For In2CuPS2 (I-4m2), the pressure giving a change in volume per atom of −3.8 % within 0.2 % is located with PBEsol calculations in VASP. Computations were restricted to 1.5, 3, 4.5 and 6 GPa.

The first run, at 4.5 GPa, gives −5.4 %.

Too low, but with one run the direction is unknown. A second run at 3 GPa gives −3.8 %.

The target of −3.8 % is thus met within tolerance, after two runs.